Which of 15 crystals that contain bismuth has a volume per atom of 30.9 Å³, to within 0.9 Å³? We calculate the volume per atom one candidate at a time with PET-OMat-S in UPET.

We already know the mean atomic mass of all candidates. It is listed here.

| candidate | structure | mean atomic mass (u) |
|---|---|---|
| NiBiO3 | P4mm | 63.13 |
| CdGeBiN | P3m1 | 102.01 |
| CuBiTe2 | R3m | 131.93 |
| PtBi2 | Pa-3 | 204.35 |
| Al2BiAs | R3m | 84.47 |
| FeRuBi2O6 | C2/m | 67.09 |
| YCr2BiO6 | R3 | 49.79 |
| Cs2Mg2BiSb | P4mm | 107.53 |
| Nd2GaAu2Bi | P-6m2 | 160.19 |
| In4Bi3Sb | Pmma | 151.00 |
| Ca3Zn6BiAs3P2 | P31m | 67.21 |
| BiVO4 | P-4m2 | 53.99 |
| CuAgSnBi | Pmm2 | 124.78 |
| Sr2SnBiP2 | P4mm | 94.15 |
| BaBiO3 | cubic perovskite | 78.86 |

The choice is guided by a trend seen in earlier results for crystals that contain bismuth: a higher mean atomic mass mostly means a larger volume per atom.

For Cs2Mg2BiSb, the first candidate, the volume per atom is 38.7 Å³. This is too high, so we go to a crystal with a lower mean atomic mass: FeRuBi2O6, whose mean atomic mass is 67.09 u. It gives 12.9 Å³. From the last two results, a linear estimate suggests a mean atomic mass of about 95.30 u. We take Sr2SnBiP2, the nearest remaining crystal at 94.15 u, and get 30.2 Å³. This crystal meets the target of 30.9 Å³, so the search stops after three runs.